**Control of volume per atom in H10C14SNO (P2_1/c) by pressure**

Problem: determine the pressure that gives H10C14SNO (P2_1/c) a volume per atom of 8.773 Å³ ± 0.050 Å³. Method: r2SCAN+D3(BJ), as run in the unnamed code. For this question, the available settings are 0, 0.5, 1, 1.5 and 2 GPa only.

We begin at 0 GPa, which yields 9.788 Å³. So far the value is too high. It is known that pressure lowers the volume per atom. The search therefore moves to 1 GPa, with the result 9.199 Å³.

From a linear estimate based on the last two runs, the target should be reached at roughly 1.72 GPa. The nearest available setting is 1.5 GPa, so the next run is made there. It gives 8.982 Å³. A straight line through the last two points puts the target near 1.98 GPa. We run at 2 GPa, the nearest available setting, and obtain 8.799 Å³. This meets the target of 8.773 Å³ within the tolerance. The search is complete.